### On the choice of biaxial strain in the (110) plane that gives TlCl (rock salt) a desired volume per atom

Calculations with PBEsol in SIESTA 5.4.2 are used to determine the biaxial strain in the (110) plane at which TlCl (rock salt) attains a volume per atom of 31.202 Å³, to within 0.060 Å³. The search is confined to the settings -2, -1, 0, +1 and +2 %, since these are the only ones at which a run can be made.

A first calculation at +2 % yields 31.749 Å³.

It is known that stretching a crystal usually gives it more volume. With the current value too high, this fixes the side on which the search must continue, and the run with 0 % returned 31.203 Å³. With this value inside the tolerance, the search comes to an end.